Search among crystals that contain aluminium for a target band gap

To find which of 16 crystals that contain aluminium reaches a band gap of 2.9 eV within 0.2 eV, we ran PBE calculations in SIESTA, one candidate at a time. Structure relaxation had been done in advance, with PBEsol. We used the known mean atomic mass of the candidates, listed here.

```
candidate      structure  mean atomic mass (u)
AlGa2BN4           P-42m                    29
AlPO4             P3_221                    20
Sc2AlInO6             Cm                    33
Al2O3                R3m                    20
Ba2TaAlO6          Fm-3m                    58
ZrTa8AlC6          P-6m2                   102
Al2Ga2InSb5          R3m                    92
NbAl2Co           P4/mmm                    51
AlCdSbS4             I-4                    56
Y3AlSi6N8O6           Cm                    28
TiAl2W3C2           P3m1                    85
AlGaO3                R3                    29
Al3Ag3AuSb          Pmm2                    90
Sc2AlGa3N6          P3m1                    34
AlGa2InSb2As2         Pm                    84
Mo2AlN          P6_3/mmc                    58
```

We used a trend from earlier results for crystals that contain aluminium: those with a higher mean atomic mass mostly have a smaller band gap.

1. First calculated was AlGaO3, with a band gap of 3.9 eV.
2. Since the result was too high, we chose NbAl2Co, with a higher mean atomic mass (51 u). Its result was 0.0 eV.
3. From a linear estimate through the last two results, the target lay near a mean atomic mass of 35 u. Of the candidates left, Sc2AlGa3N6 came closest with 34 u. It gave 1.4 eV.
4. The result fell short of the target, so we went to Sc2AlInO6, whose mean atomic mass of 33 u is lower. It gave 2.9 eV.

This was the crystal we were looking for, so the search ended after four runs.